Which biaxial strain in the (0001) plane gives CoAgO2 (P6_3/mmc) a volume per atom of 11.319 Å³, within 0.020 Å³? Calculations with PBE+U in VASP 6.6.1 settle this. Only 0, +0.75, +1.5 and +2.25 % are available as settings for the runs.

We begin with 0 %, which gives 11.189 Å³. The current value is too low. Physics tells us that stretching a crystal usually gives it more volume. On that basis we pick +0.75 % next and get 11.320 Å³. The result falls within the tolerance, and we stop after two runs.